**Finding the share of Te replaced by Se that gives ZnCd3Te3S (Amm2) the wanted lattice parameter c**

The task is to find out at which share of Te replaced by Se the lattice parameter c of ZnCd3Te3S (Amm2) equals 12.30 Å, within 0.03 Å, using calculations with PET-OMat-S+D3(BJ) in UPET. Only the settings 0, 33.3, 66.7 and 100 % can be used for the runs, so we have to pick from this list.

At 100 %, the first calculation gives 11.91 Å. Here is what we know so far: the first run used the end of the range, and its value is too low. The remaining settings all lie on one side of it. Trying 66.7 % next, we get 12.11 Å.

Following a straight line through the last two runs, the target should be at about 35 %. So we try 33.3 %, the nearest available setting, and get 12.32 Å. This result is within the tolerance, and we are done after three runs.